Here the question is which of 11 crystals of space group C2/c reaches a density of 6.80 g/cm³, within 0.20 g/cm³. We answer it by calculating one candidate after another with PBEsol in VASP.

For every candidate, the mean atomic mass is available beforehand and appears in the table below.

```
candidate,mean atomic mass (u)
In,114.8
Al,27.0
H2CBr2,34.8
BaC2,53.8
Ba4ZrHf3O12,68.4
B,10.8
Ga,69.7
Tl,204.4
F,19.0
Rb,85.5
La,138.9
```

Earlier results for crystals of space group C2/c show that those with a higher mean atomic mass mostly have a higher density, and this guides the choice of the next candidate.

1. The search starts with B, whose density comes out at 2.70 g/cm³.
2. That is too low, so the next candidate has a higher mean atomic mass: Ga, at 69.7 u. It gives 6.45 g/cm³.
3. The value lies below the target, and Rb, with a higher mean atomic mass of 85.5 u, comes next. The calculation yields 1.57 g/cm³.
4. Against expectation, Rb lands further from the target. The mean atomic mass alone does not govern the result, so we keep searching. Since the value is too low, the search moves to Tl, whose mean atomic mass is higher at 204.4 u. Its result is 11.84 g/cm³.
5. The last two results, joined by a straight line, reach the target at a mean atomic mass of about 146.0 u. Next comes La, the closest left at 138.9 u, which gives 6.88 g/cm³.

With this result, the search has found the crystal it looks for.